Finding the strain along [001] under uniaxial stress at which HfPtS4 (P2/m) reaches a target effective hole mass

I looked for the strain along [001] under uniaxial stress that brings the effective hole mass of HfPtS4 (P2/m) to 0.534 mₑ, within 0.005 mₑ, using PBE+D3(BJ) in GPAW and trying one setting after another. The settings open to us are -1.6, -0.8, 0, +0.8 and +1.6 %, and no other values can be run.

The first setting was 0 %, with a result of 0.572 mₑ.

It was too high, and without a second point I had no idea which way to go, so I ran -0.8 % as well, giving 0.550 mₑ.

A linear estimate from the last two runs gives roughly -1.38 %, and since -1.6 % is the nearest available setting, I ran that and obtained 0.537 mₑ.

Since this lies within the tolerance, the search was complete after three runs.

The runs I mentioned are gathered in the following table, in the same order as I ran them.

```
strain (%),hole mass (mₑ)
0,0.572
-0.8,0.550
-1.6,0.537
```